## Selection of crystals of four elements by bulk modulus

Among 10 crystals of four elements, a crystal with a bulk modulus of 173.55 GPa within 5.00 GPa is sought. The bulk modulus is obtained for one candidate after another from PET-OMat-S calculations in UPET 0.3.1.

The table below lists the volume per atom of each candidate, as known from earlier calculations.

| candidate | volume per atom (Å³) |
|---|---|
| Ti2CoNiO6 (R3) | 10.464 |
| Al4CoPtRu2 (P4/mmm) | 13.351 |
| FeNi3PdPt3 (P-4m2) | 13.424 |
| Pt5IrSi5Ge (Pm) | 15.001 |
| AlIn7Sb2N6 (Pm) | 20.131 |
| InPd2BiSb2 (R3m) | 24.410 |
| Li2AlGaGe2 (F-43m) | 18.247 |
| MnAl2FeSn2 (P-4m2) | 17.221 |
| AgAu2PdPt2 (Amm2) | 16.587 |
| Hf2TiTaN4 (Cmmm) | 10.974 |

Earlier results for crystals of four elements show that those with a larger volume per atom mostly have a lower bulk modulus. This guides the choice of the next candidate. Starting with MnAl2FeSn2, the calculation yields a bulk modulus of 77.99 GPa. With the result too low, a candidate with a smaller volume per atom is selected, namely Hf2TiTaN4 at 10.974 Å³. It yields 279.03 GPa. A linear estimate from the last two results places the target near a volume per atom of 14.252 Å³. The closest remaining candidate is Pt5IrSi5Ge, at 15.001 Å³. Its result is 175.20 GPa. This is the crystal in question, and no further candidates are examined.